Reaching a target density of states near the Fermi level for Co2C (Pnnm) by varying the share of C replaced by B

We look for the share of C replaced by B that brings the density of states near the Fermi level of Co2C (Pnnm) to 1.098 states/eV per atom, with a tolerance of 0.004 states/eV per atom. The calculations use PBEsol as implemented in the unnamed plane-wave code. The calculations are limited to a fixed set of settings, namely 0, 50, 75 and 100 %.

The search begins at 0 %, with a result of 1.028 states/eV per atom.

Next came 50 %, which gave 1.097 states/eV per atom. It was chosen because the first run, made at the outermost setting, had produced a value that was too low, leaving only the settings on one side.

The result falls within the tolerance, which completes the search in two runs.